This section asks which share of Se replaced by S gives GeSe (Pnma) a lattice parameter a of 11.00 Å, within 0.02 Å, and answers it with rev-vdW-DF2 calculations in VASP. Calculations can be done at 0, 25, 50, 75 and 100 % and at no other setting.

Starting at 50 %, the result is 10.77 Å. With the value too low and the direction unknown after one run, the next run is at 25 %. It yields 10.88 Å. Moving in the same direction, since the last step did not go far enough, the next run at 0 % yields 11.00 Å. With this value the target of 11.00 Å is met, and no further run is needed.